SnSiO4 (I4_1/amd): thickness of a film with (110) faces required for a given minimum direct gap

For SnSiO4 (I4_1/amd), the thickness of a film with (110) faces giving a minimum direct gap of 3.324 eV, to within 0.008 eV, was sought through a series of calculations with HSE06@PBE in GPAW. Structural relaxation had been carried out earlier with a different method, PBE. At no setting other than 4.6, 7, 9.3 and 11.6 Å was a run possible.

A first calculation at 9.3 Å yielded 3.388 eV. Because the value was too high and the direction of change was not yet known, 11.6 Å was tried next, with a result of 3.395 eV. Since the value had moved away from the target, 4.6 Å, on the other side, was tried next and gave 3.230 eV. The results at 4.6 Å and 9.3 Å fell on either side of the target, so 7 Å, between them, was chosen next. The result was 3.329 eV. This met the tolerance, and the search stopped after four runs.